This run series determines the pressure at which the volume per atom of CsPbI3 (cubic perovskite) reaches 46.5 Å³, within 0.2 Å³. Each run is an LDA calculation in SIESTA 5.4.2. Calculations are restricted to the settings 0, 0.5, 1 and 2 GPa.

The starting setting is 1 GPa. The calculated value there is 45.0 Å³.
The value so far is too low. Since pressure lowers the volume per atom, the next setting is taken from the side this points to. That setting is 0 GPa. It gives 46.9 Å³.
One result at 0 GPa and one at 1 GPa lie on either side of the target. A run at 0.5 GPa falls between these settings. Its result is 45.9 Å³.
The target of 46.5 Å³ lies between the results for 0 GPa and 0.5 GPa. These two settings are neighbours in the available range. Neither result is within the tolerance. The closest is 0 GPa, with 46.9 Å³. A straight line between the two results reaches the target at about 0.20 GPa.